This search runs through 8 films that contain silicon one by one. It stops at a surface energy of 1.463 J/m², within 0.040 J/m². All calculations use PBEsol in SIESTA 5.4.2.

The table lists the mean nearest-neighbour distance for each candidate. The values come from earlier calculations.

| candidate | crystal structure | film | mean nearest-neighbour distance (Å) |
|---|---|---|---|
| NiSi2P3(100) | Imm2 | 10.5 Å | 2.228 |
| BaSi2(11-20) | CdI2 type | 6.1 Å | 2.755 |
| CoNiSi4(100) | C2/m | 12.3 Å | 2.292 |
| CaNi2Si2(100) | I4/mmm | 3.9 Å | 2.363 |
| Ba2Si(111) | antifluorite | 4.6 Å | 3.435 |
| CoNiSiGe(010) | Pmc2_1 | 11.6 Å | 2.273 |
| PdPtSi(100) | I-4m2 | 4.0 Å | 2.419 |
| PtSi(010) | Pnma | 5.5 Å | 2.391 |

Among films that contain silicon, a larger mean nearest-neighbour distance mostly goes with a lower surface energy. Earlier results show this. The choice of candidate follows it.

PtSi(010) is calculated first. It gives 1.839 J/m². That is too high. The next candidate has a larger mean nearest-neighbour distance: BaSi2(11-20), at 2.755 Å. It gives 0.715 J/m². Linear estimate for the mean nearest-neighbour distance: about 2.513 Å. Nearest remaining candidate: PdPtSi(100), at 2.419 Å. Result: 1.688 J/m². The target of 1.463 J/m² was not reached. The results point to a mean nearest-neighbour distance between 2.419 Å and 2.755 Å for the wanted crystal. This follows from the rule that guided the search. No untried candidate has a mean nearest-neighbour distance in that window. The best result was 1.688 J/m², for PdPtSi(100).